This search goes through 16 films with (11-20) faces that contain tellurium looking for an ionisation energy of 4.872 eV, within 0.050 eV. We run HSE06@PBE in GPAW 26.7.0 on one candidate at a time. Before these calculations, we relaxed all structures with PBE. Earlier calculations already give the band gap of each candidate, listed below.

| candidate | crystal structure | film | band gap (eV) |
|---|---|---|---|
| GeSn2Te2Se(11-20) | P3m1 | 6.5 Å | 0.900 |
| Cd3Te2Se(11-20) | P3m1 | 6.9 Å | 2.075 |
| SrPbTe2(11-20) | R-3m | 9.4 Å | 2.140 |
| Zn6Cd2TeS7(11-20) | – | 8 Å, Te at the surface | 3.198 |
| BeCdHgTe3(11-20) | P3m1 | 6.7 Å | 1.975 |
| MgZnCdTe3(11-20) | P3m1 | 6.8 Å | 2.520 |
| ZnCd2Te3(11-20) | P3m1 | 6.9 Å | 2.199 |
| Cd3Hg3Te2Se4(11-20) | – | 7 Å, Se at the surface | 1.317 |
| Mg2ZnTe2S(11-20) | P3m1 | 8.7 Å | 2.713 |
| MgCdTe2(11-20) | P3m1 | 9.3 Å | 2.673 |
| Pb3Te2Se(11-20) | P-3m1 | 9.1 Å | 1.429 |
| Zn2TeSe(11-20) | R3m | 4.2 Å | 3.206 |
| Zn2CdTe3(11-20) | P3m1 | 8.9 Å | 2.291 |
| ZnCdTe2(11-20) | R3m | 4.5 Å | 2.816 |
| NaBiTe2(11-20) | R-3m | 6.8 Å | 0.930 |
| SnPbTeS(11-20) | R3m | 4.4 Å | 1.763 |

In earlier results for films with (11-20) faces that contain tellurium, those with a larger band gap have tended to show a higher ionisation energy, and we use that to choose the next candidate.

Starting with ZnCdTe2(11-20), we get an ionisation energy of 5.920 eV. The result is above the target, so the next pick has a smaller band gap. That is Pb3Te2Se(11-20), with 1.429 eV, and it gives 5.108 eV. A linear estimate from the last two results points to a band gap near 1.026 eV. The nearest remaining candidate is NaBiTe2(11-20) (0.930 eV), which gives 4.867 eV. With that, we have found the crystal we wanted, and no further candidates need checking.